# Setting the formation energy of Zr3TiO8 (I-42m) by share of Zr replaced by Hf

For Zr3TiO8 (I-42m), we look for the share of Zr replaced by Hf that brings the formation energy to -3.42 eV/atom, to within 0.01 eV/atom, using MACE-MPA-0 calculations in MACE 0.3.16. For this, the options are 0, 33.3, 66.7 and 100 %, with nothing outside that list.

We start at 33.3 %, which gives -3.47 eV/atom.

The value is too low so far. One run is not enough to tell which direction helps, so we try 0 % next, which gives -3.42 eV/atom. This is close enough to -3.42 eV/atom, and the search ends.